Tuning the lattice parameter a of Nb (bcc) by pressure

Here we look for the pressure at which the lattice parameter a of Nb (bcc) equals 3.2285 Å, within 0.0050 Å, based on PBEsol calculations in ABINIT 10.8.3. Runs are available only at the following settings: 0, 5, 10, 15 and 20 GPa.

The first calculation is done at 10 GPa and comes out at 3.2168 Å.
The value so far is too low. Since pressure usually shortens the lattice parameters, the next setting to try is 5 GPa, and it gives 3.2426 Å.
Here the search runs out of settings. The result for 5 GPa and the result for 10 GPa sit on either side of 3.2285 Å, but neither is within the tolerance. Of the two, 10 GPa comes closest with 3.2168 Å. Joining the two results with a straight line reaches 3.2285 Å near 7.7 GPa.